Target: a minimum direct gap of 2.356 eV for Cu2ZnSnS4 (I-4), give or take 0.020 eV. The setting to find is the pressure. Calculations are done with r2SCAN0 in VASP. Before these calculations, the structures had been relaxed with HSE06. The available settings are 0, 4, 8 and 16 GPa. There are no runs at any other setting.

We start at 8 GPa. That gives 2.606 eV. Too high, and one run alone gives no direction. At 0 GPa the result is 2.354 eV. That meets the target of 2.356 eV within the tolerance, which ends the search. Between the runs, interpolation puts exactly 2.356 eV at roughly 0.06 GPa.